Searching crystals that contain indium for a target mean nearest-neighbour distance

The question here is which of 16 crystals that contain indium has a mean nearest-neighbour distance of 2.6357 Å, within 0.0500 Å, with the mean nearest-neighbour distance calculated for one candidate at a time at the r2SCAN level in VASP 6.6.1.

The table below gives the mean atomic mass of each candidate, which is known beforehand.

```json
[
  {"candidate": "Ga2InN3", "structure": "I-4m2", "mean atomic mass (u)": 49},
  {"candidate": "MgIn4CdSe8", "structure": "F-43m", "mean atomic mass (u)": 88},
  {"candidate": "In2BiP", "structure": "R3m", "mean atomic mass (u)": 117},
  {"candidate": "In3Tl5Te4", "structure": "P3m1", "mean atomic mass (u)": 156},
  {"candidate": "AlIn3SbAsP2", "structure": "Ima2", "mean atomic mass (u)": 79},
  {"candidate": "Ga2In2SbP3", "structure": "Cm", "mean atomic mass (u)": 73},
  {"candidate": "GdIn", "structure": "CsCl type", "mean atomic mass (u)": 136},
  {"candidate": "InBN2", "structure": "P-6m2", "mean atomic mass (u)": 38},
  {"candidate": "AlIn2As2P", "structure": "I-4m2", "mean atomic mass (u)": 73},
  {"candidate": "InIr3", "structure": "Cu3Au type", "mean atomic mass (u)": 173},
  {"candidate": "InPd6BBi", "structure": "P-6", "mean atomic mass (u)": 108},
  {"candidate": "AlGaIn4Sb2P4", "structure": "Cm", "mean atomic mass (u)": 77},
  {"candidate": "SrMnInO4", "structure": "I4mm", "mean atomic mass (u)": 46},
  {"candidate": "YIn2N3", "structure": "C2/c", "mean atomic mass (u)": 60},
  {"candidate": "Ga3InAs4", "structure": "I-42m", "mean atomic mass (u)": 78},
  {"candidate": "YAlIn2O6", "structure": "R3", "mean atomic mass (u)": 44}
]
```

Earlier results for crystals that contain indium point to a common trend: where the mean atomic mass is higher, the mean nearest-neighbour distance is mostly larger as well. This relation guided the choice of candidates.

Beginning with Ga3InAs4, one obtains a mean nearest-neighbour distance of 2.4781 Å. The value lies below the target, which points to a candidate whose mean atomic mass is higher. For MgIn4CdSe8, with 88 u, the result is 2.6637 Å. With a result of 2.6637 Å, MgIn4CdSe8 satisfies the target of 2.6357 Å, and the search ends after two runs.